Screening films that contain fluorine by electron affinity

Which of 13 films that contain fluorine has an electron affinity of 2.35 eV, within 0.20 eV? This is found by calculations with HSE06@PBE in GPAW, one candidate at a time. A separate method, LDA, was used earlier to relax the structures.

Values of band gap from earlier calculations are available for all candidates. They are shown here.

| candidate | crystal structure | film | band gap (eV) |
|---|---|---|---|
| SrF2(110) | fluorite | 12.0 Å | 7.5 |
| RbGaHF3(100) | – | 7 Å, H at the surface | 7.7 |
| MgZnF4(100) | Cmmm | 12.9 Å | 7.1 |
| Zn3Hg3Cl2F10(100) | – | 10 Å, Cl at the surface | 2.0 |
| CdF2(110) | fluorite | 7.5 Å | 5.2 |
| CaF2(311) | fluorite | 9.7 Å | 7.9 |
| CaHfO2F2(11-20) | R3m | 3.7 Å | 6.2 |
| RbGaF4(100) | I-4m2 | 11.1 Å | 7.4 |
| Cs2ZrF6(10-10) | P-3m1 | 10.7 Å | 8.5 |
| NaF(001) | rock salt | 11.3 Å | 7.9 |
| ZnHgF4(100) | – | 10 Å, F at the surface | 3.4 |
| Sr2CaF6(11-20) | P-3m1 | 5.9 Å | 7.3 |
| RbF(001) | rock salt | 8.2 Å | 6.8 |

Earlier results for films that contain fluorine show that those with a larger band gap mostly have a smaller electron affinity. This is used to guide the choice. The first candidate is Cs2ZrF6(10-10). Its electron affinity comes out as 0.53 eV. This is too low. So a crystal with a smaller band gap is taken next: RbF(001), with 6.8 eV. It gives 0.65 eV. The result is too low. A smaller band gap is therefore sought. CdF2(110) is chosen (5.2 eV), and it gives 3.84 eV. By a linear estimate, a band gap of about 5.9 eV is needed. The closest remaining candidate is CaHfO2F2(11-20) (6.2 eV). The result is 1.22 eV. Among the untried candidates, none has a band gap between 5.2 eV and 6.2 eV. This interval is where the wanted crystal is expected, given the results so far and the search rule. The search is therefore ended without a hit. The closest value was 1.22 eV, for CaHfO2F2(11-20).